# Finding the biaxial strain in the (110) plane that gives TiSiC2 (P-4m2) a chosen mean nearest-neighbour distance

Target: a mean nearest-neighbour distance of 1.933 Å for TiSiC2 (P-4m2), within 0.001 Å. The setting to vary is the biaxial strain in the (110) plane. All runs use PBEsol in Quantum ESPRESSO. Settings are fixed in advance. They are -3, -2, -1 and 0 %, and runs are possible at these only.

The first run is at 0 %. It gives 1.938 Å. So far the result is too high. Since stretching a crystal usually moves its atoms apart, the search moves to −2 %. That run gives 1.928 Å. A straight line through the last two runs reaches the target at about −1.0 %. The nearest available setting is −1 %. It gives 1.933 Å. That is close enough to 1.933 Å. No further runs are needed.